The minimum direct gap of Li2Te (antifluorite) is to be brought to 3.62 eV, with a tolerance of 0.01 eV, by varying the strain along [001] under uniaxial stress. All values are obtained from rSCAN calculations in GPAW. The settings at which a calculation may be performed are restricted to 0, +0.75, +1.5 and +2.25 %.

At 0 %, the calculation yields 3.70 eV. The first run was made at the extreme setting, and the value obtained is too high. Only settings on one side remain, so +1.5 % is taken next. It gives 3.65 eV.

Drawing a straight line through the two most recent results places the target at about +2.40 %. The calculation is carried out at +2.25 %, the setting closest to this, giving 3.62 eV. Since this lies within the tolerance, no further run is needed.